This search looks for the biaxial strain in the (001) plane that brings the birefringence of CaF2 (fluorite) to -0.0098, with a tolerance of 0.0008, using PBEsol calculations run in Quantum ESPRESSO 7.5. Structural relaxation had been done separately, with PBE, prior to the calculations reported here. The available settings for this search are -1, 0, +1 and +2 %, so the answer has to be taken from these alone.

The first run, at 0 %, gives 0.0000. The first value is too high. A run at -1 % is needed to establish the direction, and it gives 0.0066. That moved away from the target. We therefore go to the other side, to +2 %, and obtain -0.0100. This is within the tolerance, and the search ends with three runs in total. An interpolation between the calculated points places the exact value of -0.0098 near +1.96 %.